This section looks for the biaxial strain in the (0001) plane at which the minimum direct gap of GaSe (P-6m2) is 1.14 eV, within 0.03 eV. All runs use PBE+D3(BJ) in GPAW 26.7.0. Calculations can be carried out only at the following settings: -2.25, -1.5, -0.75 and 0 %.

Starting at -0.75 %, the result is 0.97 eV. The result lies below the target, but one run cannot tell which way to move. At -1.5 %, the second run gives 1.16 eV. That result lies within the tolerance, so the search stops here after two runs.